**AlGa4In3P8 (Pm): finding the shear strain between [100] and [010] that gives a target minimum direct gap**

We sought the shear strain between [100] and [010] at which the minimum direct gap of AlGa4In3P8 (Pm) reaches 1.707 eV, within 0.010 eV. The minimum direct gap was calculated with GLLB-SC in GPAW 26.7.0. We took the structures from earlier relaxations with r2SCAN. Only 0, +2.25, +4.5 and +6.75 % are available as settings for the runs.

The first run, at 0 %, gives 1.905 eV.
Since the first run used an extreme setting and came out too high, the search could only continue in one direction. +2.25 % was next and gave 1.866 eV.
The value moved toward the target but did not reach it. The next run, at +4.5 %, gives 1.792 eV.
The linear estimate is +7.1 %. The nearest setting we can use is +6.75 %. It gives 1.706 eV.
The result is close enough to 1.707 eV, so no further runs were needed.